At what biaxial strain in its plane does the minimum direct gap of BiCl3 (single layer) reach 3.438 eV, to within 0.010 eV? Calculations with PBEsol in GPAW answer the question. Any answer has to come from a short list, since runs are available at -2.4, -1.2, 0, +1.2 and +2.4 % and nowhere in between.

The first run, at 0 %, gives 3.375 eV. Too low, then. Since one result says nothing about the direction of change, a further run follows at -2.4 %, producing 3.491 eV. A straight line through the last two runs reaches the target at about -1.3 %. The nearest available setting is -1.2 %, which gives 3.435 eV. This falls within the tolerance of the target, and the search ends after three runs.